# The density of crystals that contain antimony: a targeted search

Which of 11 crystals that contain antimony has a density of 9.2 g/cm³, within 0.2 g/cm³? The candidates are calculated one by one with PBE in VASP.

The mean atomic mass of each candidate is already known and is listed below.

| candidate | mean atomic mass (u) |
|---|---|
| AlIn3Sb2As2 (R3m) | 96 |
| Al2Ga4Sb3P3 (Cm) | 66 |
| Na3SbS4 (I-43m) | 40 |
| AuSn2Sb (P-3m1) | 139 |
| La2Au3Sb (Pmm2) | 165 |
| LiAu2SbI6 (P4/m) | 128 |
| K3SbTe4 (R3c) | 94 |
| Al2SbP (Ima2) | 52 |
| BiSbAs2O10 (P-1) | 46 |
| Ca2In2SbAs (P4mm) | 84 |
| Ga2SbN (P-4m2) | 69 |

Earlier results for crystals that contain antimony show that those with a higher mean atomic mass mostly have a higher density. This guides the choice of candidates.

The search begins with LiAu2SbI6, which gives 5.5 g/cm³.

With the value too low, La2Au3Sb is chosen next for its higher mean atomic mass of 165 u. Its result is 10.5 g/cm³.

This is too high, so a crystal with a lower mean atomic mass is taken next: AuSn2Sb, whose mean atomic mass is 139 u. It gives 8.4 g/cm³.

After three runs, no crystal satisfying the criterion has been found. The results obtained and the rule that directed the search indicate a mean atomic mass in the range from 139 u to 165 u for the wanted crystal. No candidate that has not yet been tried lies in this range. The nearest value recorded is 8.4 g/cm³, for AuSn2Sb.